Calculations at the PET-OMAD-S level in UPET 0.3.1 are used here to find at which share of P replaced by Sb the lattice parameter a of BP (zinc blende) equals 4.879 Å, within 0.040 Å. At present, the calculations can be carried out at 0, 25, 50, 75 and 100 % only.

At 75 %, the first result is 5.040 Å.

Since the value is too high and a single run gives no direction, 25 % is tried next, with a result of 4.693 Å.

The linear estimate through the last two points is about 52 %. At 50 %, the nearest setting available, the result is 4.863 Å.

That is close enough to 4.879 Å, and the search stops after three runs.